The aim is to find, among 14 crystals that contain nitrogen, one with a minimum direct gap of 1.65 eV (tolerance 0.10 eV). Each candidate is calculated in turn with LDA in Quantum ESPRESSO.

Below are the mean nearest-neighbour distances of the candidates, as found in earlier calculations.

| candidate | mean nearest-neighbour distance (Å) |
|---|---|
| AlGa4InN6 (Cm) | 1.93 |
| BN (rock salt) | 1.73 |
| Y2ScInN4 (R3m) | 2.31 |
| Ti2N2O (Cmc2_1) | 1.83 |
| Sc2AlN3 (Cmcm) | 2.07 |
| Al2InN3 (P3m1) | 1.91 |
| Sr2IN (R-3m) | 2.79 |
| Y2Sc2InN5 (C2/m) | 2.26 |
| Si3N4 (P6_3/m) | 1.73 |
| Si3N4 (Fd-3m) | 1.79 |
| KNO3 (Pnma) | 1.54 |
| Li2SiN2 (I4/mmm) | 1.76 |
| Y3InN4 (Cmmm) | 2.36 |
| ScIn3N4 (Cm) | 2.10 |

The choice is guided by earlier results for crystals that contain nitrogen: where the mean nearest-neighbour distance is larger, the minimum direct gap is mostly smaller.

We start with Y2ScInN4, which gives 1.38 eV. Below the target, hence Y2Sc2InN5 next, whose mean nearest-neighbour distance of 2.26 Å is smaller. Result: 1.17 eV. The result for Y2Sc2InN5 went against the expected trend, so factors besides the mean nearest-neighbour distance matter. The search goes on. Since the value is too low, we pick ScIn3N4 with its smaller mean nearest-neighbour distance (2.10 Å) and obtain 0.83 eV. ScIn3N4 took the value further from the target despite its mean nearest-neighbour distance, so the rule of thumb has limits here. We continue. Since the value is too low, we pick AlGa4InN6 with its smaller mean nearest-neighbour distance (1.93 Å) and obtain 1.72 eV. This lies close enough to the target of 1.65 eV, which makes this crystal the answer.